SevenNet-l3i5 calculations in SevenNet 0.13.0, one candidate at a time, are used to find which of 9 crystals that contain phosphorus reaches a mean nearest-neighbour distance of 2.399 Å within 0.020 Å. The table gives the known mean atomic mass of every candidate.

```
candidate           mean atomic mass (u)
FeCoP (Pnma)                       48.58
Ga4In2As5P (Cm)                    76.18
GaP (zinc blende)                  50.35
Y2TaPO8 (Cm)                       43.14
ZnInPS (R3m)                       60.81
Ga2In3AsP4 (R3m)                   68.27
Ga4As3P (R3m)                      66.83
B6Sb3AsP2 (P31m)                   47.25
Nb2MnCrP2 (Pmn2_1)                 59.12
```

The choice is guided by earlier results for crystals that contain phosphorus: those with a higher mean atomic mass mostly have a larger mean nearest-neighbour distance.

First, B6Sb3AsP2 is calculated: 2.067 Å.

To raise the result, the next candidate has a higher mean atomic mass: Ga4As3P at 66.83 u, yielding 2.442 Å.

Since the value lies above the target, we turn to ZnInPS, whose mean atomic mass is lower at 60.81 u. It gives 2.431 Å.

To lower the result, the next candidate has a lower mean atomic mass: GaP at 50.35 u, yielding 2.384 Å.

This crystal fulfils the requirement, and the search is complete after four runs.